The question was which of these 9 films that contain germanium has a band gap of 0.86 eV, give or take 0.05 eV. I ran the candidates one by one with r2SCAN in VASP.

Here is the mean nearest-neighbour distance of each candidate from earlier calculations.

```
candidate        crystal structure    film  mean nearest-neighbour distance (Å)
Si2GeSnC2(010)                  Cm   5.1 Å                                 1.98
CoPtSiGe(100)               Pmn2_1   5.2 Å                                 2.30
ScAgGe(10-10)                P-62m  13.8 Å                                 2.69
Si2GeC(110)                  I-42d   3.5 Å                                 1.92
Mg2Ge3O8(100)                 C2/m   9.7 Å                                 1.88
CdCu2GeSe4(100)              I-42m  11.5 Å                                 2.38
Ge3N4(0001)                 P6_3/m   7.7 Å                                 1.79
LaPd2Ge2(100)               I4/mmm   8.7 Å                                 2.62
Ca2GeSn(010)                  Amm2   4.6 Å                                 2.89
```

I chose by mean nearest-neighbour distance. In earlier results for films that contain germanium, crystals with a larger mean nearest-neighbour distance mostly have a smaller band gap.

1. ScAgGe(10-10) came first, with a result of 0.00 eV.
2. That falls short. A crystal with a smaller mean nearest-neighbour distance should help, so I ran CdCu2GeSe4(100), whose mean nearest-neighbour distance is 2.38 Å. It gave 0.90 eV.

That matches 0.86 eV within the tolerance. This is the one. It took two runs.